# How the strain along [0001] under uniaxial stress was adjusted to set the density of MoN (NiAs type)

We searched for the strain along [0001] under uniaxial stress at which MoN (NiAs type) had a density of 9.35 g/cm³, allowing a deviation of 0.01 g/cm³. All runs used PBEsol in SIESTA 5.4.2. We could only run calculations at -4.5, -3, -1.5 and 0 %, so we limited the search to these settings.

We started at 0 % and got 9.29 g/cm³.
At this point the value was too low. We knew that stretching a crystal usually lowers its density, so we chose -3 % as the next setting, on the side that this pointed to. It gave 9.40 g/cm³.
We drew a straight line through the last two results. It crossed the target at about -1.6 %, so we ran the nearest available setting, -1.5 %, and got 9.35 g/cm³.
This was within the tolerance, so the search stopped here.

The runs described so far are gathered in the following table, in the order in which they were done.

```
strain (%)  density (g/cm³)
0                      9.29
-3                     9.40
-1.5                   9.35
```